The volume per atom of KNaMgF4 (I4mm) was to be brought to 14.385 Å³, within 0.030 Å³, by choosing the biaxial strain in the (001) plane. Each run used SevenNet-l3i5 in SevenNet. Runs were possible only at -3.6, -2.4, -1.2 and 0 %.

The first run, at -3.6 %, gave 13.695 Å³. The value so far was too low. Since stretching a crystal usually gives it more volume, the next run used -2.4 %, which gave 13.916 Å³. A straight line through the two latest runs gave about +0.1 % for the target, so the next run was at 0 %, the closest available. It gave 14.371 Å³. The result fell inside the tolerance, so no further runs were made. The search took three runs.